We seek the pressure at which the density of Zn4TeSe2S (Pmm2) equals 5.334 g/cm³ to within 0.010 g/cm³. The calculations use Stillinger-Weber as implemented in LAMMPS. Runs are limited to 0, 1, 2 and 4 GPa, and no intermediate settings are available.

At 0 GPa, the starting point, the result is 5.105 g/cm³. So far the value is too low. It is known that pressure raises the density. The search therefore moves to 2 GPa, which gives 5.225 g/cm³. The last two results define a straight line that meets the target at about 3.8 GPa. At 4 GPa, the nearest setting available, the value is 5.337 g/cm³. The result is within the tolerance of the target value, so no further runs are needed.